This page records a search for the share of K replaced by Cs that brings the longitudinal speed of sound of KH (rock salt) to 2.583 km/s (tolerance 0.100 km/s), using PBEsol in VASP 6.6.1. I have 0, 25, 50, 75 and 100 % to choose from when setting up runs, and nothing in between.

The first run, at 25 %, gives 3.484 km/s. Too high so far. With only one point the direction is unclear, so the second run is at 75 %, giving 2.621 km/s. This lies within the tolerance, which ends the search after two runs.